## Matching a target effective electron mass within crystals that contain aluminium

Which of 13 crystals that contain aluminium has an effective electron mass of 0.327 mₑ, within 0.010 mₑ? The effective electron mass is calculated for one candidate at a time with r2SCAN in VASP.

Earlier calculations provide the minimum direct gap for all candidates, shown in the table.

```
candidate    structure  minimum direct gap (eV)
Al2GaIn5Te8         C2                     1.01
Al2Ga2GeO8        C2/m                     3.81
Al2Ga3InAs6         Cm                     0.99
YSc2Al3N6         Amm2                     1.47
Al2GaSbP2         Imm2                     1.08
Zn2AlPN4           I-4                     4.03
Ga3AlAs4            Cm                     1.10
Al3Ga5C6            Pm                     1.36
YSc2AlN4         I-4m2                     0.83
MgAlInO4           R3m                     3.52
ZrAl2PbO6       P4/mmm                     3.06
Al4InSb4P          I-4                     1.80
SrAl2As2      P6_3/mmc                     1.20
```

Earlier results for crystals that contain aluminium show that those with a larger minimum direct gap mostly have a larger effective electron mass. This guides the choice of the next candidate. First, Al2Ga2GeO8 is calculated. Its effective electron mass is 0.356 mₑ. Since the value is too high, the search turns to a smaller minimum direct gap, choosing MgAlInO4 (3.52 eV). It gives 0.329 mₑ. Since the value is within the tolerance, this crystal is the answer, and no further crystals need to be checked.